**Dependence of the density of TiTaAl8Co2 (Imm2) on biaxial strain in the (001) plane**

This search determines the biaxial strain in the (001) plane that brings the density of TiTaAl8Co2 (Imm2) to 5.267 g/cm³ (tolerance 0.009 g/cm³). Each run is a PBEsol calculation in VASP. Runs are available only at 0, +1, +2 and +3 %.

A first calculation at 0 % yields 5.457 g/cm³. The last result is too high. Given that stretching a crystal usually lowers its density, the search continues with +1 %. The result there is 5.393 g/cm³. From the last two runs, a straight line places the target at roughly +3.0 %, so the nearest available setting, +3 %, is run next and gives 5.270 g/cm³. This meets the target of 5.267 g/cm³ within the allowed deviation. No further runs are needed.